**Determination of the biaxial strain in the (100) plane at which WMoPb2O8 (I-4) attains a target density**

To locate the biaxial strain in the (100) plane giving a density of 7.18 g/cm³ (within 0.01 g/cm³) for WMoPb2O8 (I-4), a series of PET-OMat-S calculations was run in UPET. The grid of settings comprised -1.5, 0, +1.5 and +3 % only.

The search began at 0 %, where the value was 7.27 g/cm³. The value obtained so far was too high. Since stretching a crystal usually lowers its density, the next run used +1.5 %, which gave 7.18 g/cm³. The result met the target of 7.18 g/cm³ within the tolerance, so no further runs were made.